Among 8 crystals of three elements, we look for one with a minimum direct gap of 2.678 eV, within 0.100 eV. The minimum direct gap is calculated for one candidate at a time with r2SCAN+D3(BJ) in VASP 6.6.1. Before these calculations, each structure was relaxed with another method, PBE. The mean atomic mass needs no new calculation, since it is known for every candidate. Here it is.

```
candidate        mean atomic mass (u)
MgSiO3 (C2/m)                    20.1
ZnCdSe2 (P-4m2)                  83.9
MgGeO3 (C2/m)                    29.0
In2SeS2 (C2)                     74.5
MgSnO3 (C2/m)                    38.2
Si2SnO6 (C2)                     30.1
ZnCdSe2 (P3m1)                   83.9
Mg6HgTe7 (R3m)                   88.5
```

Previous results for crystals of three elements point to a pattern. Those with a higher mean atomic mass tend to have a smaller minimum direct gap, and this pattern steers the search.

For Mg6HgTe7, tried first, the minimum direct gap is 1.127 eV.

The last result lies below the target, which calls for a lower mean atomic mass. The candidate In2SeS2, at 74.5 u, yields 0.318 eV.

Contrary to what the mean atomic mass suggested, In2SeS2 takes the result further from the target. The rule of thumb has its limits, and we carry on. To bring the value up toward the target, we take MgSnO3, with a lower mean atomic mass of 38.2 u. Its result is 2.682 eV.

With this, the target of 2.678 eV is met within the tolerance, and the search among the crystals is over.